Which of the crystals that contain hafnium reaches a target density

To identify which of 12 crystals that contain hafnium has a density of 17.9 g/cm³ within 0.2 g/cm³, we calculate the candidates one at a time with r2SCAN in the unnamed code. We list the known mean atomic mass of all candidates below.

| candidate | mean atomic mass (u) |
|---|---|
| HfTiPC (P4/mmm) | 67.3 |
| ZrHfGe2O8 (C222) | 45.2 |
| Hf2AlCu (Heusler) | 111.9 |
| HfRe2 (P6_3/mmc) | 183.6 |
| ZrHf3C4 (Pm-3m) | 84.3 |
| HfSn3O8 (P2) | 55.2 |
| HfNbCN (P2/m) | 74.4 |
| Sr2HfSiO6 (Fm-3m) | 47.8 |
| ZrHfO4 (P-4m2) | 55.6 |
| Hf2TiTaSi4 (Pmm2) | 87.3 |
| YHfN2 (R-3m) | 73.9 |
| Zr2HfC2N (P3m1) | 66.5 |

In earlier results for crystals that contain hafnium, the density is mostly higher where the mean atomic mass is higher. This guides which candidate we examine next. For ZrHfGe2O8, the first candidate, we obtain a density of 6.1 g/cm³. Being below the target, this points to a crystal with a higher mean atomic mass, and HfRe2, at 183.6 u, yields 17.8 g/cm³. This crystal is the one sought, and the search ends.